# Selection from crystals of three elements by volume per atom

The aim is to find, among 10 crystals of three elements, one with a volume per atom of 13.647 Å³, within 0.500 Å³. Candidates are calculated one by one with PBEsol in SIESTA. The table below lists the mean atomic mass already known for each candidate.

```
candidate,structure,mean atomic mass (u)
AlCuRu,Imma,63.9
Cd4Te3Se,R-3m,113.9
Pd6SiGe2,P-6,90.2
CuAuSn2,P-3m1,124.5
Ti2AlCu,P4/mmm,46.6
CdSnAs2,I-42d,95.2
AlGaO3,C2/m,28.9
LiAl2Rh,Heusler,41.0
TaNbRu2,Pmmm,119.0
NbTeF2,P4/mmm,64.6
```

Earlier results for crystals of three elements show that those with a higher mean atomic mass mostly have a larger volume per atom. This guides the choice. The first candidate is TaNbRu2, with a calculated volume per atom of 15.557 Å³. The value is above the target, so Cd4Te3Se comes next. Its mean atomic mass, 113.9 u, is lower, and its result is 25.988 Å³. The result for Cd4Te3Se lies further from the target, although the mean atomic mass suggested otherwise. The search continues with this in mind. Since the value is above the target, a candidate with a lower mean atomic mass follows: Ti2AlCu, at 46.6 u. Result: 14.740 Å³. Linear estimate: mean atomic mass about 40.1 u. Nearest remaining candidate: LiAl2Rh, at 41.0 u. Result: 13.503 Å³. The target value 13.647 Å³ is met by this crystal, and the search stops.